### Which share of Al replaced by In brings AlGaO3 (R-3) to the target band gap?

We want the share of Al replaced by In that brings the band gap of AlGaO3 (R-3) to 1.865 eV, allowing 0.100 eV either way. Calculations with PBE in Quantum ESPRESSO 7.5 settle this. The workflow supports runs at 0, 25, 50, 75 and 100 % and at no other settings.

We start at 100 %, which gives 1.503 eV. A first run at the outermost setting gave a value that was too low. The only way to go from there is toward the other end, so we tried 75 % next and got 1.907 eV. This is close enough to the target of 1.865 eV, and the search ends after two runs.